## Search for a specified electron affinity in films that contain arsenic

Using LDA in SIESTA, we calculate the electron affinity of 12 films that contain arsenic one by one until a value of 4.690 eV, within 0.100 eV, is found. The crystal structures had been relaxed with PBE before these calculations. Earlier calculations give the band gap for every candidate, as listed in the following table.

| candidate | crystal structure | film | band gap (eV) |
|---|---|---|---|
| MgSnAs2(110) | I-42d | 8.7 Å | 0.8 |
| GaIn2As3(11-20) | P3m1 | 6.4 Å | 0.5 |
| K4BeAsP(11-20) | R3m | 5.7 Å | 1.0 |
| GaIn2Sb2As(11-20) | P3m1 | 4.5 Å | 1.2 |
| AlGa2SbAs2(010) | Cm | 4.2 Å | 1.5 |
| InAs(11-20) | wurtzite | 8.7 Å | 1.0 |
| Al2GaAs3(100) | Imm2 | 4.1 Å | 1.9 |
| AlAs(110) | zinc blende | 6.1 Å | 0.3 |
| Al5AsP4(100) | I-4 | 8.8 Å | 0.5 |
| Al2GaAsP2(11-20) | P3m1 | 7.9 Å | 1.2 |
| GaInBAs3(11-20) | P3m1 | 7.9 Å | 0.7 |
| Ca4AsPI2(010) | C2/m | 4.4 Å | 1.8 |

Earlier results for films that contain arsenic link a larger band gap to a smaller electron affinity in most cases, and the candidates are chosen accordingly. Al2GaAs3(100) is calculated first and gives an electron affinity of 3.738 eV. This is below the target, so a crystal with a smaller band gap is next: Ca4AsPI2(010), with 1.8 eV. It gives 2.089 eV. With Ca4AsPI2(010), the result departs further from the target, contrary to expectation. Factors other than the band gap therefore matter, and we continue. Being below the target, the result calls for a smaller band gap. The next candidate, GaInBAs3(11-20) at 0.7 eV, gives 4.275 eV. To raise the result, we select GaIn2As3(11-20), with a smaller band gap of 0.5 eV. Its value is 4.647 eV. This matches the target of 4.690 eV, so the search ends with this crystal.